The search covers 11 crystals of space group Cmcm. Phonon-limited resistivity at 300 K is calculated successively with r2SCAN in the unnamed code until a value within 1.00 μΩ cm of 4.57 μΩ cm is found.

Earlier calculations give the following Drude plasma energy for each candidate.

```
candidate	Drude plasma energy (eV)
Ir2W	4.42
AlCu2	7.84
CaSi	2.70
NiCu2	5.12
YGe	3.87
InAg2	7.94
NiB	5.09
Ag2Au	8.04
MoB	6.92
Cu2Pt	5.66
ZrSi2	3.75
```

For crystals of space group Cmcm, earlier results indicate that the phonon-limited resistivity at 300 K is mostly lower where the Drude plasma energy is higher. Candidates are selected accordingly.

First calculated: MoB, with a phonon-limited resistivity at 300 K of 12.80 μΩ cm. Too high. Next candidate with a higher Drude plasma energy: Ag2Au (8.04 eV), result 3.20 μΩ cm. Linear estimate from the last two results: Drude plasma energy ≈ 7.88 eV. Nearest remaining candidate: AlCu2 (7.84 eV), result 4.74 μΩ cm. The crystal sought has been found, after three runs.